**Candidate search for a given mean nearest-neighbour distance among crystals that contain germanium**

Which of 15 crystals that contain germanium has a mean nearest-neighbour distance of 3.080 Å, within 0.040 Å? The mean nearest-neighbour distance is calculated with rev-vdW-DF2 in VASP for one candidate at a time.

Candidates, with mean atomic mass as already known:

```json
[
  {"candidate": "GePb5C4 (P3m1)", "mean atomic mass (u)": 116},
  {"candidate": "GeSnTeS (R3m)", "mean atomic mass (u)": 88},
  {"candidate": "MgGe3O4 (Amm2)", "mean atomic mass (u)": 38},
  {"candidate": "GeBi2Sb2Te7 (P3m1)", "mean atomic mass (u)": 136},
  {"candidate": "ScInGe2Te5 (P3m1)", "mean atomic mass (u)": 105},
  {"candidate": "Ge3SnCl8 (P-6m2)", "mean atomic mass (u)": 52},
  {"candidate": "Ge7SnTeSe5S2 (Pm)", "mean atomic mass (u)": 76},
  {"candidate": "Si6Ge2SnC5 (R3m)", "mean atomic mass (u)": 35},
  {"candidate": "Mo2GeSnTe6 (R3)", "mean atomic mass (u)": 115},
  {"candidate": "Si4Ge2SnC3 (R3m)", "mean atomic mass (u)": 41},
  {"candidate": "ScGe2BiS5 (P3m1)", "mean atomic mass (u)": 62},
  {"candidate": "Pt3GeO4 (Cm)", "mean atomic mass (u)": 90},
  {"candidate": "GeBiSbS4 (Cm)", "mean atomic mass (u)": 76},
  {"candidate": "InGe2SbS5 (R3m)", "mean atomic mass (u)": 60},
  {"candidate": "CuGeSb2Se5 (P3m1)", "mean atomic mass (u)": 86}
]
```

The choice relies on earlier results for crystals that contain germanium: where the mean atomic mass is higher, the mean nearest-neighbour distance is mostly larger. First candidate: Pt3GeO4. Its mean nearest-neighbour distance is 1.984 Å. That is too low. Next comes a crystal with a higher mean atomic mass: GeBi2Sb2Te7, at 136 u. It gives 3.055 Å. This is the crystal that was sought. The search ends.